Search over share of Te replaced by Se for a target mean nearest-neighbour distance in TaCu3Te4 (P-43m)

At what share of Te replaced by Se does the mean nearest-neighbour distance of TaCu3Te4 (P-43m) come to 2.4337 Å, within 0.0050 Å? To answer this, we ran calculations with PBEsol in VASP 6.6.1 at a sequence of settings. The set of settings we were able to run comprises 0, 25, 50, 75 and 100 % and nothing else.

We began at 25 % and obtained 2.4898 Å.

Since the value was above the target and one run alone gave no indication of direction, we tried 50 % next and obtained 2.4700 Å.

Drawing a straight line through the two most recent results puts the target near 96 %. We therefore chose 100 %, which is as close as the settings allow, and found 2.4337 Å.

That is close enough to the target of 2.4337 Å, and no further runs were needed.